SiGe2C (R3m): setting the density by pressure

For SiGe2C (R3m), the density depends on pressure. Which value gives 5.35 g/cm³, within 0.03 g/cm³? PBE calculations in CP2K 2026.2 decide. Only a limited set of settings is available. It consists of 0, 3, 6, 9 and 12 GPa.

Run one is at 9 GPa. It yields 5.24 g/cm³. Here the result is too low. It is known that pressure raises the density. Following this, we try 12 GPa. It yields 5.37 g/cm³. The result matches 5.35 g/cm³ within the tolerance. We stop here. For exactly 5.35 g/cm³, interpolation between runs gives about 11.54 GPa.